Notes on biaxial strain in the (010) plane and the target strain normal to the plane of Cd7HgS8 (Cm)

The strain normal to the plane of Cd7HgS8 (Cm) should come to 1.5 % (tolerance 0.3 %). The biaxial strain in the (010) plane is varied, and each setting is calculated with CHGNet 0.3.0+D3(BJ) in the chgnet package. Runs can be done only at -2, -1, +1 and +2 %.

First run at +2 %: −3.1 %.

Current value too low. As a crystal that is stretched in a plane usually gets thinner across it, −1 % is the setting to try now. It gives 1.4 %. Close enough to 1.5 %. Stopped after two runs.